The task is to find the pressure at which HfTe2 (CdI2 type) has a Fermi velocity of 3.92 ×10⁵ m/s, within 0.02 ×10⁵ m/s. The runs use r2SCAN+D3(BJ) in the unnamed code. Results can be obtained for 0, 0.5, 1 and 1.5 GPa, and for no other settings.

Starting at 0 GPa, the result is 3.64 ×10⁵ m/s.

Result of the first run: too low, at an extreme setting. That leaves the settings on one side only. Next: 1 GPa, which gives 3.92 ×10⁵ m/s.

Since this lies within the tolerance of the target value, no further runs are needed.